**Finding the pressure that gives Al3Pt2 (P-3m1) a chosen basal-plane Drude plasma energy**

Using VASP with PBE, runs at several values of the pressure are made until the basal-plane Drude plasma energy of Al3Pt2 (P-3m1) is within 0.010 eV of 6.121 eV. Runs are available only at the following settings: 0, 4, 8, 12 and 16 GPa.

The first run, at 8 GPa, gives 6.023 eV. Since the result lies below the target and one run says nothing about the trend, a second run is made at 4 GPa. It yields 5.964 eV.

The last two runs, joined by a straight line, give an estimate of about 14.6 GPa. The next run therefore goes to 16 GPa, the nearest available setting, giving 6.122 eV. That is within the tolerance, so the search ends here.

The table below lists all of these runs in the order in which they were made.

```
pressure (GPa)  basal-plane Drude plasma energy (eV)
8                                              6.023
4                                              5.964
16                                             6.122
```